Which share of As replaced by Sb gives AlAs (zinc blende) a lattice parameter a of 6.1668 Å, within 0.0300 Å? To find out, we calculate the lattice parameter a with rSCAN in VASP 6.6.1 at several settings. We can carry out runs at 0, 25, 50, 75 and 100 % and at no other settings.

At 0 %, the starting point, the result is 5.6751 Å. Starting at an end of the range gave a value that was too low. That leaves a single direction to search in, and the next choice is 50 %. It yields 5.9298 Å.

By a straight-line estimate from the two latest runs, we need about 97 %. The closest setting is 100 %, which gives 6.1825 Å. This meets the tolerance, and no further runs are needed.

The table below lists all runs described above, in the order in which they were carried out.

```json
[
  {"share replaced (%)": 0, "a (Å)": 5.6751},
  {"share replaced (%)": 50, "a (Å)": 5.9298},
  {"share replaced (%)": 100, "a (Å)": 6.1825}
]
```